# Searching sheets that contain tellurium for a given minimum direct gap

Which crystal, of 10 sheets that contain tellurium, reaches a minimum direct gap of 0.482 eV, within 0.050 eV? Candidates are calculated singly with LDA in the unnamed plane-wave code. Below is the mean nearest-neighbour distance for each candidate, as found in earlier calculations.

```
candidate	form	mean nearest-neighbour distance (Å)
P2Te2Se	single layer	2.6695
WTe2	single layer	2.6950
GaTeCl	single layer	2.3150
BiTeCl	single layer	2.7315
As2Te3	3 layers	2.7180
Sb4Te4SeS	single layer	2.8042
Sc3BiTe5Se	2 layers	2.7795
AsTeCl	single layer	2.3743
Bi2Te2Se	2 layers	3.0208
Y2Te2Se	single layer	2.9258
```

Among sheets that contain tellurium, a larger mean nearest-neighbour distance has mostly gone with a smaller minimum direct gap in earlier results. The choice follows this trend.

For WTe2, the first candidate, the minimum direct gap comes out as 1.243 eV.

Since the value is too high, Y2Te2Se is tried next for its larger mean nearest-neighbour distance of 2.9258 Å. It gives 1.365 eV.

The result for Y2Te2Se moved away from the target, against the rule of thumb. So the mean nearest-neighbour distance is not all that counts. The search continues. Since the value is too high, Bi2Te2Se is tried next for its larger mean nearest-neighbour distance of 3.0208 Å. It gives 0.502 eV.

That matches 0.482 eV within the tolerance. The search stops after three runs.